Which pressure brings BaPd2P2 (P4/mmm) to the wanted lattice parameter a?

At which pressure does the lattice parameter a of BaPd2P2 (P4/mmm) come to 4.262 Å, within 0.002 Å? We run CHGNet 0.3.0 calculations in the chgnet package to find out. At present the workflow accepts just the settings 0, 0.5, 1 and 2 GPa.

We begin with a run at 0.5 GPa, which gives 4.276 Å.

The current value is too high, and pressure usually shortens the lattice parameters. The next run therefore uses 2 GPa and returns 4.250 Å.

A straight line through the last two runs reaches the target at about 1.31 GPa. The nearest available setting is 1 GPa, and it gives 4.262 Å.

The result matches 4.262 Å within the tolerance, and the search stops after three runs.